Sought: the number of layers that brings the electron affinity of GeSe (Pnma) to 3.54 eV, within 0.02 eV. Each run uses PBE in VASP 6.6.1. The structures used here had earlier been relaxed with rev-vdW-DF2. The available settings are 1, 2, 3 and 5 layers. No other setting can be run.

The first run, at 1 layer, gives 3.35 eV. Since the first run already used an end setting and fell short, the remaining candidates all lie on one side of it. Of these, 2 layers was tried next and gave 3.53 eV. Since the result is within the tolerance, the search ends.